Our search covers 14 crystals of space group R-3m. The target is a Debye temperature of 851.23 K with a tolerance of 30.00 K. Each step is one calculation with PET-OMat-S in UPET 0.3.1.

For every candidate, the volume per atom is already known from earlier calculations. Here they are.

| candidate | volume per atom (Å³) |
|---|---|
| La2BiSb | 36.03 |
| Si5SnN8 | 9.27 |
| Tl4C3 | 19.92 |
| Hf2SiC | 15.65 |
| Al4CuRu | 16.62 |
| TiPbN2 | 13.28 |
| NiAg | 14.21 |
| Ge2TeSe | 24.88 |
| TiSn3S8 | 23.41 |
| Ca2PCl | 25.85 |
| Al2AsP | 17.45 |
| Ti3Co4Cu | 12.48 |
| NaLi6Sc | 22.15 |
| Fe6CoPt | 12.30 |

We can make use of earlier results for crystals of space group R-3m. In those, the volume per atom and the Debye temperature mostly move in opposite directions, so a larger volume per atom points to a lower Debye temperature.

The first candidate is Ge2TeSe, which gives 263.52 K.

That is too low, so next we pick a crystal with a smaller volume per atom: Si5SnN8, at 9.27 Å³. It gives 1026.33 K.

Drawing a straight line through the last two results, we expect the target near a volume per atom of 12.85 Å³. The closest remaining candidate is Ti3Co4Cu at 12.48 Å³, and it gives 354.77 K.

A linear estimate from the last two results points to a volume per atom of about 10.11 Å³. Among the remaining crystals, Fe6CoPt is closest at 12.30 Å³, and it yields 407.16 K.

In all, four runs were made, and none produced the crystal we were after. The rule that steered the search, read together with these results, places the wanted volume per atom between 9.27 Å³ and 12.30 Å³. No untried candidate has a value there. The closest was Si5SnN8, at 1026.33 K.